The goal is the biaxial strain in its plane at which MoTeS (single layer) has a mean nearest-neighbour distance of 2.517 Å, to within 0.002 Å. Each run uses Stillinger-Weber in LAMMPS 22 Jul 2025. Runs are possible only at -2, -1, 0, +1 and +2 %.

A first calculation at 0 % gives 2.530 Å.

The value so far is too high. Since stretching a crystal usually moves its atoms apart, the next setting is -1 %. It gives 2.517 Å. This meets the target, 2.517 Å, within the tolerance. The search took two runs.